This memo describes a search among 10 single layers for one with an in-plane Young's modulus of 70.41 N/m, within 1.00 N/m. Candidates are calculated one by one with PET-MAD-S 1.6 in UPET 0.3.1.

The candidates and their mean nearest-neighbour distance, as obtained in earlier calculations, are listed in the table below.

| candidate | mean nearest-neighbour distance (Å) |
|---|---|
| PbO | 2.3195 |
| In2TeSe | 2.7184 |
| HfSeS | 2.5881 |
| ZnO | 1.9903 |
| Zr2SeS3 | 2.5899 |
| TiS3 | 2.2420 |
| PbSe | 2.7804 |
| PtS2 | 2.3945 |
| PbS | 2.6639 |
| PbTe | 2.9741 |

For single layers, earlier results indicate that the in-plane Young's modulus is mostly lower where the mean nearest-neighbour distance is larger. This trend is used to select the next candidate.

Starting with PbO, the calculation yields an in-plane Young's modulus of 14.01 N/m.

Since the result falls short of the target, the next candidate should have a smaller mean nearest-neighbour distance. This is ZnO (1.9903 Å), which gives 70.59 N/m.

This crystal meets the target of 70.41 N/m within the tolerance and is the one sought.